Target: a minimum optical phonon frequency of 484.42 cm⁻¹ for MoN (WC type), within 2.00 cm⁻¹. I vary the biaxial strain in the (0001) plane and calculate with r2SCAN, using the unnamed plane-wave code. My choice is limited to 0, +0.8, +1.6 and +2.4 %.

At 0 % the result is 497.46 cm⁻¹.

Since the first run sat at an extreme setting and gave too high a value, only one direction is left to search. The next run used +0.8 %. It gave 485.19 cm⁻¹. This is close enough to 484.42 cm⁻¹. The search ends after two runs.